## Which strain along [010] under uniaxial stress gives TiSiO4 (P2) the desired volume per atom

For TiSiO4 (P2), we search for the strain along [010] under uniaxial stress that gives a volume per atom of 16.308 Å³ within 0.030 Å³. The runs use r2SCAN in VASP. Calculations are available only at -3.6, -2.4, -1.2 and 0 %.

The first run, at -3.6 %, gives 15.763 Å³. Because stretching a crystal usually gives it more volume, a result that is too low points to -1.2 %. That setting gives 16.156 Å³. A linear estimate from the last two runs gives about -0.3 %. We run at 0 %, the closest setting, and obtain 16.329 Å³. The tolerance is met, and the search ends here.

Below, the runs appear in the order in which they were carried out.

<table>
<tr><th>strain (%)</th><th>volume per atom (Å³)</th></tr>
<tr><td>-3.6</td><td>15.763</td></tr>
<tr><td>-1.2</td><td>16.156</td></tr>
<tr><td>0</td><td>16.329</td></tr>
</table>